Setting the elastic constant C44 of InN (wurtzite) by adjustment of pressure

The objective is an elastic constant C44 of 42.61 GPa for InN (wurtzite), to within 0.50 GPa, by adjusting the pressure. Each run is a PBEsol calculation in Quantum ESPRESSO 7.5. Calculations are available only at the following settings: 0, 5, 10, 15 and 20 GPa.

The starting point is 15 GPa. The result there is 41.59 GPa.

The result lies below the target. To establish the direction, a second run is carried out at 5 GPa, which yields 46.36 GPa.

The results at 5 GPa and 15 GPa lie on either side of the target. A run at 10 GPa, between them, gives 44.07 GPa.

The neighbouring settings 10 GPa and 15 GPa give results on either side of 42.61 GPa, and both miss the tolerance. The best available setting is therefore 15 GPa, with 41.59 GPa. On a straight line between the two results, the target corresponds to about 12.9 GPa.